Finding the biaxial strain in the (0001) plane that gives ScGa2InO6 (R3) the wanted minimum direct gap

Our goal here: a minimum direct gap of 2.97 eV for ScGa2InO6 (R3), within 0.01 eV, by choosing the right biaxial strain in the (0001) plane. All runs are done with PBEsol in VASP. You can pick from -3, -2, -1 and 0 %, and no other settings are possible for the runs.

We start at 0 % and get 2.88 eV. The first run, at the outermost setting, gave a value that is too low. With that, the search can only move in one direction. Next comes -2 %, with a result of 3.03 eV. Fitting a straight line to the last two points gives about -1.2 %. The closest setting we can use is -1 %, with a result of 2.96 eV. That is close enough to 2.97 eV, and the search ends after three runs.

For reference, here are all of the runs in the order they were carried out.

```
strain (%)  minimum direct gap (eV)
0                              2.88
-2                             3.03
-1                             2.96
```